# Searching among crystals of space group I-4 for a target mean nearest-neighbour distance

The task is to find, among 9 crystals of space group I-4, a crystal with a mean nearest-neighbour distance of 2.62 Å, within 0.03 Å. Candidates are calculated one after another with PET-MAD-S 1.6 in UPET 0.3.1. The following table gives the known mean atomic mass of every candidate.

```
candidate,mean atomic mass (u)
CaMgInAgSe4,75.37
ZnGa2Te4,102.18
Mg2SiSnAs4,61.89
YAl2InN4,39.21
TlGe2AsN4,60.07
ZnGa2S4,47.58
Cu2AgAsS4,54.77
ZnGa2Se4,74.39
LiH2N,5.74
```

Since earlier results for crystals of space group I-4 show that a higher mean atomic mass mostly comes with a larger mean nearest-neighbour distance, the candidates are chosen with this in mind.

Starting with ZnGa2Se4, the mean nearest-neighbour distance is found to be 2.43 Å. The value is below the target, which points to a higher mean atomic mass. Accordingly, CaMgInAgSe4 (mean atomic mass 75.37 u) is calculated and gives 2.62 Å. The result falls within the tolerance, and the search among the crystals stops here after two runs.